### Worked example: the share of Ni replaced by Pt at which CoNi3 (Cu3Au type) reaches a given mean nearest-neighbour distance

Here the share of Ni replaced by Pt is varied until the mean nearest-neighbour distance of CoNi3 (Cu3Au type) lies within 0.0100 Å of 2.4530 Å. Every run uses PBEsol and the unnamed program. Only the settings 0, 16.7, 66.7, 83.3 and 100 % can be computed. Intermediate values are not available.

Starting at 16.7 %, the result is 2.5035 Å. The value is above the target. One run alone does not show the direction to move in, so we try 0 % next and obtain 2.4498 Å. We are within the tolerance, so the search is complete. Interpolated between the runs, the setting for exactly 2.4530 Å comes out at about 1.0 %.